## Screening films with (001) faces that contain sulfur by electron affinity

Among 15 films with (001) faces that contain sulfur, which one reaches an electron affinity of 1.975 eV, to within 0.100 eV? Candidates are calculated one by one with PBE in GPAW 26.7.0. Earlier calculations provide the mean nearest-neighbour distance for all candidates, listed here.

```
candidate	crystal structure	film	mean nearest-neighbour distance (Å)
MgS(001)	rock salt	15.5 Å	2.578
Ge5S2O8(001)	–	9 Å, S at the surface	1.817
SrS(001)	rock salt	12.1 Å	2.995
SnS2(001)	Fd-3m	10.6 Å	2.546
Mg2TeS(001)	–	12 Å, S at the surface	2.623
BiS2(001)	C2/m	22.0 Å	2.429
BaSrS2(001)	–	12 Å, Ba at the surface	3.030
ZrGeSO3(001)	–	11 Å, S at the surface	1.935
SrMgS2(001)	–	12 Å, Mg at the surface	2.682
AlGaS3(001)	C2/m	6.9 Å	2.271
CsGaS2(001)	C2/c	13.8 Å	2.617
Na3AsS4(001)	P-42_1c	10.8 Å	2.457
CdSbS2Cl(001)	Pnma	19.2 Å	2.535
Ti3S2O4(001)	–	7 Å, S at the surface	2.023
Na2SO4(001)	Fddd	9.4 Å	1.745
```

Earlier results for films with (001) faces that contain sulfur show that those with a larger mean nearest-neighbour distance mostly have a smaller electron affinity. This guides the choice of the next candidate. The calculation for Ti3S2O4(001), the first candidate, gives 5.745 eV. Since the value is too high, a larger mean nearest-neighbour distance is needed. BaSrS2(001) has 3.030 Å and gives 1.588 eV. A linear estimate from the last two results gives a mean nearest-neighbour distance of about 2.936 Å. The closest remaining candidate is SrS(001) (2.995 Å). Its result is 1.976 eV. The search ends with SrS(001), which gives 1.976 eV, close enough to 1.975 eV, after three runs.